Which of these 9 crystals of space group P2_1/c has a minimum direct gap of 6.1 eV, within 0.2 eV? I calculate the minimum direct gap one candidate at a time, with HSE06 in VASP. I relaxed all crystal structures with PBEsol before these calculations. The table gives the known mean atomic mass of every candidate.

```
candidate  mean atomic mass (u)
BaSc2ZrO6                 41.45
SrSc2ZrO6                 36.48
MgSc2ZrO6                 30.14
CaSc2ZrO6                 31.72
NaBO2                     16.45
WO3                       57.96
AgBO2                     37.67
ZrSe2                     83.06
RuSbTe                   116.81
```

My choice follows earlier results for crystals of space group P2_1/c, in which the minimum direct gap is mostly smaller where the mean atomic mass is higher.

The first calculation, for MgSc2ZrO6, gives 5.8 eV. Too low a result was obtained, and the next candidate, NaBO2, was picked for its lower mean atomic mass of 16.45 u. Its result is 6.0 eV. So this is the one, and I stop here.